### Finding a target band gap among crystals of space group Cm

I tried to identify which of 11 crystals of space group Cm has a band gap matching 0.26 eV within 0.05 eV. For this I ran r2SCAN+D4 calculations in the unnamed plane-wave code, one candidate at a time. For the geometry of each crystal I used structures relaxed earlier with PBE+D3(BJ). I started from the known mean atomic mass of the candidates, listed below.

| candidate | mean atomic mass (u) |
|---|---|
| In6Se5S | 93.0 |
| Bi5SbTe8Se | 151.1 |
| Al8Se7S | 50.0 |
| In2TeSe | 109.1 |
| Al6Se5S | 49.1 |
| In2Bi2As3Br3 | 111.2 |
| In8Se7S | 94.0 |
| Ga8Se7S | 71.4 |
| GaSb3Te2Se4 | 100.6 |
| As4P3I3 | 77.3 |
| Ga6Se5S | 70.4 |

Among crystals of space group Cm, a higher mean atomic mass mostly goes with a smaller band gap, according to earlier results. This helped me decide which candidate to try.

I started with Ga8Se7S, which gave 1.34 eV. The value was too high. I therefore picked In2Bi2As3Br3, with a higher mean atomic mass of 111.2 u, and got 0.24 eV. This crystal matches the target of 0.26 eV within the tolerance, which ended my search.